**Dependence of the density of NiAuSn (I4/mmm) on strain along [100] under uniaxial stress**

The question addressed was at what strain along [100] under uniaxial stress the density of NiAuSn (I4/mmm) would be 12.395 g/cm³, with a tolerance of 0.005 g/cm³. It was answered by a series of LDA calculations in SIESTA 5.4.2. Runs were possible only at the following settings: -1.5, -0.75, 0, +0.75 and +1.5 %.

The search began at 0 %, where the result was 12.453 g/cm³.

The current value was too high, and because stretching a crystal usually lowers its density, the search turned to the side this implied. At +1.5 % the result was 12.393 g/cm³. This met the target of 12.395 g/cm³ within the tolerance, and no further runs were made.